The question is which of 13 crystals of space group P3m1 that contain nitrogen has a density of 7.724 g/cm³, within 0.300 g/cm³. The density is calculated for one candidate at a time with PET-OMat-S in UPET. The following table gives the mean atomic mass of each candidate, which is already known.

| candidate | mean atomic mass (u) |
|---|---|
| YAlB2N4 | 24 |
| AlInB4N6 | 22 |
| HfW2CN2 | 98 |
| Cr2Mo2CN3 | 44 |
| Y3Sc2InN6 | 46 |
| HfWN2 | 98 |
| Zr2TiMoN4 | 48 |
| TaVN | 82 |
| HfCr2WN4 | 65 |
| Al2B2PN3 | 19 |
| ZrMoN2 | 54 |
| InB2PN2 | 33 |
| In3Sb2N | 100 |

Among crystals of space group P3m1 that contain nitrogen, a higher mean atomic mass has mostly gone with a higher density in earlier results. The choice of candidates follows this trend.

For InB2PN2, the first candidate, the density comes out as 4.808 g/cm³. The value lies below the target, so the search turns to a higher mean atomic mass and takes ZrMoN2, at 54 u. This gives 7.931 g/cm³. Here the search stops, since this crystal meets the target within the tolerance.